On the strain along [100] under uniaxial stress at which NiPS3 (C2/m) attains a prescribed uniaxial stress

Calculations with VASP 6.6.1, using PBE+D3(BJ), are employed to determine the strain along [100] under uniaxial stress at which the uniaxial stress of NiPS3 (C2/m) equals -1.4 GPa to within 0.1 GPa. Calculations are, however, available only at -1, -0.5, +0.5 and +1 %, so the answer must be drawn from these settings alone.

The calculation at -0.5 % returns -0.7 GPa.
It is known that more stretching needs more tensile stress. As the result obtained so far is too high, the search moves accordingly to -1 %, where the value is -1.4 GPa.
This agrees with the target of -1.4 GPa to within the tolerance, and the search ends after two runs.